Which of 10 films with (100) faces has an ionisation energy of 7.11 eV, within 0.07 eV? The ionisation energy is calculated for one candidate at a time with HSE06@PBE in GPAW. All calculations start from structures relaxed with PBEsol.

For each candidate, the band gap is already known from earlier calculations. The values follow.

| candidate | crystal structure | film | band gap (eV) |
|---|---|---|---|
| CdHgS2(100) | Pmn2_1 | 6.2 Å | 2.5 |
| Sr2ZrHfO6(100) | I4/m | 8.6 Å | 5.3 |
| Al4GaP5(100) | Imm2 | 3.9 Å | 2.9 |
| CsSrBr3(100) | Pnma | 8.4 Å | 5.4 |
| Al2Ga2P3Cl3(100) | C2 | 20.5 Å | 1.9 |
| BaSeS3(100) | P2_1/m | 16.3 Å | 1.9 |
| ZrSe2(100) | Pca2_1 | 10.0 Å | 1.6 |
| TeSe5(100) | C2 | 10.5 Å | 1.3 |
| AlGaInAs3(100) | Imm2 | 6.2 Å | 0.7 |
| YAgTe2(100) | P-42_1m | 13.8 Å | 1.6 |

Among films with (100) faces, those with a larger band gap mostly have a higher ionisation energy. Earlier results show this. The search uses it.

The search starts with Al4GaP5(100). The result is 6.45 eV.

The value is too low. So the next pick is Sr2ZrHfO6(100), whose band gap is larger, at 5.3 eV. It gives 7.12 eV.

This is the crystal that was sought. The search ends.